The question addressed here is at which pressure the change in volume per atom of Ba2ZrTiO6 (P4/mmm) equals -1.76 % to within 0.10 %. Calculations with PET-OMAD-S in UPET are used to answer it. The available runs are restricted to the settings 1.5, 3, 4.5 and 6 GPa.

At 6 GPa, the first run yields -3.43 %. Because the initial run was made at the extreme setting and its value was too low, the search could continue in one direction only. At 3 GPa the value is -1.79 %. This lies within the tolerance, and the search is complete after two runs.